For AlAuO2 (P6_3/mmc), we look for the thickness of a film with (10-10) faces at which the electron affinity comes to 4.196 eV, allowing 0.008 eV either way. We use HSE06@PBE in GPAW for each calculation. Before these calculations, the crystal structures had been relaxed with a different method, PBE. We can only run the calculations at the following settings: 5.1, 7.6, 10.2 and 12.7 Å. Values in between are not available.

For a start, we try 7.6 Å, which gives 4.158 eV. The result is too low, but a single run does not show which way to move. A second run at 12.7 Å gives 4.213 eV. The target is somewhere between the results at 7.6 Å and 12.7 Å. A run at 10.2 Å, between them, gives 4.192 eV. We have hit the target of 4.196 eV closely enough, so no more runs are needed. In total the search took three runs.